One at a time, candidates from 13 crystals of space group R3m that contain arsenic are calculated with HSE03 in VASP, until one shows a band gap of 0.955 eV within 0.080 eV. Before these calculations, the structures were relaxed with a different method, PBEsol.

The mean atomic mass of each candidate is already known and is listed below:

| candidate | mean atomic mass (u) |
|---|---|
| Al2AsP | 40.0 |
| Al3In2Sb2As3 | 77.9 |
| Al2Ga5As6P | 63.1 |
| Al8Sb4As3P | 59.9 |
| AlCuAsCl | 50.2 |
| Mg2AsI | 62.6 |
| Al3B2Sb2As3 | 57.1 |
| In7SbAs5P | 95.1 |
| K4ZnAsP | 46.8 |
| AlBAs2 | 46.9 |
| Al7SbAs5P | 51.2 |
| Cd2AsI | 106.7 |
| GaInAs2 | 83.6 |

Earlier results for crystals of space group R3m that contain arsenic show that those with a higher mean atomic mass mostly have a smaller band gap. This guides the choice of the next candidate.

1. Starting with Al7SbAs5P, the band gap comes out at 0.838 eV.
2. The result is below the target. The next candidate, AlBAs2, has a lower mean atomic mass of 46.9 u and gives 0.917 eV.

With this result the target is met, and the search among the crystals is complete.